One of 10 crystals of space group P3m1 is wanted with a minimum direct gap of 2.8 eV, within 0.1 eV. Candidates are calculated one at a time with LDA, using PySCF. These calculations started from structures already relaxed with PBEsol.

What is known beforehand is the mean atomic mass of each crystal, listed in the table below.

| candidate | mean atomic mass (u) |
|---|---|
| AlBN2 | 16.5 |
| Sc2AlGaN4 | 30.3 |
| Si5Ge | 35.5 |
| BaTiCO | 53.3 |
| Cd8Se3S5 | 81.0 |
| AlGa2P3 | 43.2 |
| La2LuYO6 | 63.8 |
| BaGeCO | 59.5 |
| Al2GaIn3P6 | 54.5 |
| GaAlP2 | 39.7 |

Earlier results for crystals of space group P3m1 offer a useful guide: among them, a higher mean atomic mass mostly goes with a smaller minimum direct gap. That pattern shapes the choice of which candidate to try. For AlBN2, the first crystal tried, the result is 5.2 eV. That is too high, so the next candidate should have a higher mean atomic mass: AlGa2P3, with 43.2 u. It gives 1.7 eV. A straight line through the last two results puts the target at a mean atomic mass of about 34.8 u. Of the crystals left, Si5Ge comes closest with 35.5 u, and it gives 1.4 eV. Si5Ge breaks the rule of thumb by moving away from the target, so more than the mean atomic mass must be at work. The search continues nonetheless. Since the value is below the target, the search moves to a crystal with a lower mean atomic mass, namely Sc2AlGaN4 (30.3 u), which gives 2.8 eV. This is within the tolerance of the target value, so this crystal is the answer.